Here the goal is a volume per atom of 11.621 Å³ for Ga5InN6 (Pm), to within 0.040 Å³, by adjusting the share of Ga replaced by Al. I did the calculations with TPSS in VASP. I can only run the calculations at 0, 40, 60, 80 and 100 %, so the answer has to come from one of those settings.

First I tried 0 %. That gives 12.293 Å³.

With the first run placed at one end of the range of settings and its result too high, all remaining candidates lie on a single side. Among them, 40 % comes next, and it gives 11.889 Å³.

The straight line through the last two results hits the target around 67 %. The closest setting is 60 %, and that gives 11.704 Å³.

That step went the right way but not far enough, so I went further, to 80 %. It gives 11.524 Å³.

So the search ends without a match. The neighbours 60 % and 80 % straddle 11.621 Å³, and neither is close enough. I would report 60 %, which gave 11.704 Å³, and note that a linear estimate places the target near 69 %.

To sum up, here is each run in the sequence I carried them out:

```
share replaced (%)  volume per atom (Å³)
0                                 12.293
40                                11.889
60                                11.704
80                                11.524
```